Searching among crystals that contain oxygen for a chosen density

Among 12 crystals that contain oxygen, is there one whose density comes to 4.64 g/cm³, within 0.10 g/cm³? The density of each candidate is worked out in turn, using r2SCAN in the unnamed plane-wave code. What we do know beforehand is the mean atomic mass of every candidate, as follows.

| candidate | mean atomic mass (u) |
|---|---|
| ScAlO3 (Pnma) | 23.99 |
| Mg2HfSnO6 (R3) | 44.18 |
| Mg2ZrHfO6 (Fm-3m) | 41.43 |
| Al2SiSnO7 (Cm) | 28.43 |
| AlGaIn2O6 (Pm) | 42.23 |
| MgCd2SnO4 (P3m1) | 53.98 |
| AlGaO3 (Cm) | 28.94 |
| Ta2O5 (Pbam) | 63.13 |
| Ba2CuAgO3 (Cm) | 70.58 |
| HfO (P-62m) | 97.24 |
| Ca2SnO4 (P2_1/c) | 37.55 |
| ScAgO2 (P6_3/mmc) | 46.21 |

Earlier results for crystals that contain oxygen show that those with a higher mean atomic mass mostly have a higher density as well, which helps to guide the choice.

1. First up is Mg2HfSnO6: its density comes out at 6.52 g/cm³.
2. Too high, so we turn to a lower mean atomic mass, choosing Al2SiSnO7 (28.43 u), which gives 4.24 g/cm³.
3. A straight line through the last two results puts the target at a mean atomic mass of about 31.19 u. The nearest of the remaining candidates is AlGaO3, at 28.94 u, and it gives 4.84 g/cm³.

The search ends here without a match. Judging by the results so far and the rule that steered the search, the crystal we are after should have a mean atomic mass between 28.43 u and 28.94 u, yet none of the candidates still untried falls in that window. The nearest result came from AlGaO3, at 4.84 g/cm³.